There are 12 crystals of the NiAs type to choose from. We want one whose Debye temperature is 378.55 K, within 20.00 K, and we calculate one candidate at a time with PBEsol in GPAW.

The mean atomic mass is already known for every candidate. It is listed below.

```
candidate	mean atomic mass (u)
AlSb	74.4
MnTe	91.3
MnS	43.5
TaN	97.5
ScSe	62.0
MnSe	67.0
NiSe	68.8
GeSn	95.7
PbS	119.6
HgTe	164.1
PdTe	117.0
ScS	38.5
```

In earlier results for crystals of the NiAs type, crystals with a higher mean atomic mass mostly show a lower Debye temperature. The choice of candidate follows this trend. Our first calculation is for AlSb. The Debye temperature is 234.58 K. We are below the target, so the next crystal should have a lower mean atomic mass. ScS fits, with 38.5 u, and gives 554.16 K. Following the straight line through the last two results leads to a mean atomic mass near 58.2 u. The best match left is ScSe, at 62.0 u. Its value is 384.56 K. That is close enough to 378.55 K, and the search ends with this crystal.